To identify which of 12 crystals that contain zinc has a minimum direct gap of 4.40 eV within 0.20 eV, we calculate the candidates one at a time with mBJ in VASP. A relaxation with r2SCAN provides the crystal structures used here. For every candidate, the mean atomic mass is already known and appears in the following table.

| candidate | structure | mean atomic mass (u) |
|---|---|---|
| Zn2PHO5 | P-1 | 27.0 |
| ZnBeS2 | I-42d | 34.6 |
| Zn4CdS5 | P3m1 | 53.4 |
| ZnSnO2 | I-42d | 54.0 |
| CaZn3O4 | Amm2 | 37.5 |
| Zn7SeS6 | Imm2 | 52.1 |
| Zn2SiO4 | I-42d | 31.8 |
| ScZn4AlO7 | P6_3/mmc | 34.3 |
| MgZnIn4O8 | F-43m | 48.4 |
| Zn3CdTe2Se2 | Pm | 90.2 |
| Zn2BeS3 | R3m | 39.3 |
| ZnHgTeS | P3m1 | 106.4 |

We rely on earlier results for crystals that contain zinc, in which a higher mean atomic mass mostly accompanies a smaller minimum direct gap, to select among the candidates.

A first calculation for Zn2PHO5 gives 5.98 eV. To bring the value down, we select MgZnIn4O8, whose mean atomic mass of 48.4 u is higher, and obtain 3.70 eV. The straight line through the last two results meets the target at a mean atomic mass of about 41.8 u, so Zn2BeS3, with 39.3 u, comes next. It gives 4.29 eV. This crystal is the one sought, and the search ends.